LiF (rock salt): finding the pressure that gives the wanted change in volume per atom

The question here is which pressure brings the change in volume per atom of LiF (rock salt) to −2.533 %, within 0.400 %. I ran PBEsol in ABINIT 10.8.3 to find it. The available runs cover 1.5, 3, 4.5 and 6 GPa and nothing in between.

I start at 4.5 GPa and get −5.272 %.

Since the result is too low and one point gives no direction, I add a run at 1.5 GPa. It gives −1.899 %.

The target sits between the values at 1.5 GPa and 4.5 GPa. At 3 GPa, in between, I get −3.688 %.

I found no setting that works. 1.5 GPa and 3 GPa are neighbouring settings, and the target of −2.533 % lies between their results, but neither result is within the tolerance. The closer one is 1.5 GPa, at −1.899 %. A straight line between the two results reaches the target at about 2.0 GPa.